There are 12 candidates, all crystals of three elements. The goal is an elastic constant C33 of 353 GPa, with a tolerance of 10 GPa. Calculations use PET-OMat-S in UPET 0.3.1, one crystal at a time. Each candidate has a volume per atom from earlier calculations. These are listed below.

| candidate | volume per atom (Å³) |
|---|---|
| InCu2Au (P4/mmm) | 15.80 |
| Ge3SeS2 (P-3m1) | 20.97 |
| TiWTe8 (P422) | 29.08 |
| HfNiN2 (I4_1/amd) | 10.56 |
| MgFe2B2 (I4/mmm) | 9.98 |
| Al3Sb2P (I-4m2) | 26.78 |
| GaAuSe2 (P-3m1) | 21.08 |
| Ta6AlPt (P-4m2) | 17.51 |
| Hf2MoC3 (P6_3mc) | 14.65 |
| Mn3SO6 (R3) | 10.50 |
| InBO3 (R-3c) | 10.90 |
| ZrWN2 (P6_3/mmc) | 11.16 |

For crystals of three elements, volume per atom and elastic constant C33 tend to move in opposite directions. Earlier results show a larger volume per atom mostly paired with a lower elastic constant C33. This steers the choice.

Candidate one is Al3Sb2P. Result: 85 GPa. The value lies below the target. A candidate with a smaller volume per atom is needed. InCu2Au, at 15.80 Å³, gives 115 GPa. The result falls short of the target. So the search moves to a smaller volume per atom, picking Mn3SO6 (10.50 Å³). The result is 167 GPa. Too low. MgFe2B2, with a smaller volume per atom of 9.98 Å³, comes next. It yields 350 GPa. This is the crystal that was looked for. The search took four runs.